Among 13 crystals of space group Im-3m, one is sought whose mean nearest-neighbour distance lies within 0.0400 Å of 2.7317 Å. Candidates are calculated one after the other, using r2SCAN in VASP.

The table below gives the known mean atomic mass of every candidate.

```
candidate     mean atomic mass (u)
CsK3Au4                      129.8
Al3Ni4Sn                      54.3
Hf3NbAl12                     59.5
Cs4GePb3Br12                 109.2
Mo3Sb7                       114.0
Pd3Sn7                       115.0
NbAg7                        106.0
Cs3KAu4                      153.2
K4MgNi3F12                    29.2
Ca3Cu8                        57.1
Cs4Cd3PbBr12                 101.7
Cs3RbPb4Br12                 113.6
V3Sb7                        100.5
```

The choice is guided by earlier results for crystals of space group Im-3m. In these, a higher mean atomic mass mostly comes with a larger mean nearest-neighbour distance.

First candidate: Cs4Cd3PbBr12, with a mean nearest-neighbour distance of 3.0072 Å. The result is above the target. The next candidate should have a lower mean atomic mass. Hf3NbAl12, at 59.5 u, gives 2.8474 Å. This is too high. A crystal with a lower mean atomic mass is next: Al3Ni4Sn, with 54.3 u. It gives 2.5444 Å. The value falls short. Moving to a higher mean atomic mass, the next candidate is Ca3Cu8 (57.1 u). It gives 2.6007 Å. Search closed without a match after four runs. The results so far and the search rule put the wanted mean atomic mass between 57.1 u and 59.5 u. No untried candidate has a mean atomic mass in that interval. The closest result was that of Hf3NbAl12, at 2.8474 Å.